The goal is a density of 10.17 g/cm³ for ZrHfN (Cmmm), with a tolerance of 0.01 g/cm³, and the setting we vary is the strain along [010] under uniaxial stress. Each run is a PBEsol calculation in VASP. Runs exist for -2, -1, 0, +1 and +2 %. Those are the only settings we can pick from.

So first we try −2 %. That gives 10.32 g/cm³. The current value is too high. It is known that stretching a crystal usually lowers its density. Following that, the next setting is −1 %, with a result of 10.27 g/cm³. If we draw a straight line through the last two runs, it reaches the target at about +1.0 %. The nearest setting we can use is +1 %, and that gives 10.15 g/cm³. Since the target falls between what we got at −1 % and at +1 %, the next run is at 0 %, in between. That gives 10.21 g/cm³. Neither 0 % nor +1 % gives a result within the tolerance of the goal, even though 10.17 g/cm³ lies between them and they are neighbours. The closer one is +1 %, which gives 10.15 g/cm³. Interpolating linearly between the two results, we would expect to reach the target at about +0.7 %.